Matching a desired electron affinity within a set of films with (001) faces

Which of 12 films with (001) faces has an electron affinity of 3.030 eV, within 0.100 eV? We answer this by calculating candidates one by one with HSE06@PBE in GPAW 26.7.0. All structures were first relaxed with PBEsol and then used as they were. Earlier calculations give the band gap for every candidate, as listed in the following table.

```
candidate        crystal structure                     film  band gap (eV)
SiGeO4(001)                P-42_1m                   11.1 Å           2.78
Na3Li2Cl5(001)                   –  14 Å, Li at the surface           6.26
Ca3Mo3S4O8(001)                  –    8 Å, S at the surface           2.90
SrCO3(001)                    Pnma                   16.8 Å           5.24
LiF(001)                 rock salt                   16.0 Å           8.72
BaZrS3(001)                   Pnma                   13.9 Å           2.09
ZnP2(001)                 P4_32_12                   18.4 Å           2.13
Ge(001)                   P4_32_12          5.3 Å, H-capped           2.56
YNbO4(001)                    P2/c                    7.9 Å           5.60
ZrHfO4(001)                   P2/c                    5.3 Å           5.53
Al2SiO5(001)                  Cmcm                   13.6 Å           6.85
Si(001)                    diamond          5.4 Å, H-capped           2.72
```

Earlier results for films with (001) faces show that those with a larger band gap mostly have a smaller electron affinity. This guides the choice of the next candidate.

1. We begin with LiF(001), which gives 0.725 eV.
2. That falls short, so a crystal with a smaller band gap is next. For SrCO3(001), with a band gap of 5.24 eV, we find 0.645 eV.
3. Contrary to the rule of thumb, SrCO3(001) takes us further from the target. The band gap alone does not decide the outcome. Being below the target, this points to a smaller band gap, so we try ZnP2(001) at 2.13 eV. It yields 3.336 eV.
4. A linear estimate from the last two results suggests a band gap near 2.48 eV. The closest remaining candidate is Ge(001), at 2.56 eV, which yields 3.046 eV.

This is the crystal that was sought, so the search ends here.